# Tuning the biaxial strain in the (001) plane to reach a chosen mean nearest-neighbour distance for SnO2 (P4_2/mnm)

Task: find the biaxial strain in the (001) plane that gave SnO2 (P4_2/mnm) a mean nearest-neighbour distance of 2.0591 Å, to within 0.0020 Å. The calculations were done with rigid-ion Morse in LAMMPS. Calculations were limited to the settings -1, 0, +1 and +2 %.

At 0 %, the first calculation gave 2.0393 Å. The result so far was too low. Since stretching a crystal usually moves its atoms apart, the next run used +2 %, which gave 2.0681 Å.

A straight line through the last two runs reached the target at about +1.4 %. The nearest available setting was +1 %, which gave 2.0604 Å. With the result inside the tolerance around the target of 2.0591 Å, the search finished after three runs.